Given 13 crystals that contain gallium, we look for one whose density equals 15.0 g/cm³ within 0.2 g/cm³, calculating candidates one by one with PBEsol in the unnamed plane-wave code.

Each candidate's mean atomic mass, known in advance, is given below.

| candidate | structure | mean atomic mass (u) |
|---|---|---|
| GaNi | CsCl type | 64.21 |
| AlGa2In3As6 | C2 | 80.03 |
| Al3GaO6 | R3 | 24.67 |
| HfZn3AlGa2 | C2/c | 77.29 |
| GaPt | P2_13 | 132.40 |
| Li12Ga4SO11 | Amm2 | 20.37 |
| GaAlN2 | C2/m | 31.18 |
| AlGaSbAs | Cm | 73.35 |
| Ga2Ag2TeSe3 | C2 | 89.96 |
| GaInAg2S4 | I-4 | 66.07 |
| Al2Ga3InP6 | C2 | 46.98 |
| ScGaN2O8 | P-4 | 22.56 |
| Ga3In2N5 | C2 | 50.88 |

Among crystals that contain gallium, a higher mean atomic mass mostly goes with a higher density, according to earlier results. The search uses this rule.

Start with Al2Ga3InP6. The result is 3.7 g/cm³.

This is too low, so a crystal with a higher mean atomic mass is tried next: GaPt, whose mean atomic mass is 132.40 u. It gives 14.9 g/cm³.

This crystal is the one sought, and the search ends.